The task is to find the biaxial strain in the (001) plane at which the maximum atomic spin moment of FeNi (P4/mmm) reaches 2.484 μB, within 0.007 μB. Each run is an LDA calculation in GPAW 26.7.0. The crystal structures were relaxed beforehand with a different method, PBEsol. The workflow accepts -2, -1, 0, +1 and +2 % as settings and no others.

The first run, at 0 %, gives 2.425 μB. The result lies below the target. To find the direction, a second run at +2 % is needed, and it gives 2.505 μB. Since the runs at 0 % and +2 % bracket the target, the next run is placed at +1 %. The result is 2.470 μB. Between +1 % and +2 % the result passes the target of 2.484 μB, but both values stay outside the tolerance and no further setting is available. The best result is 2.470 μB, at +1 %. A straight line through the two results reaches the target at about +1.4 %.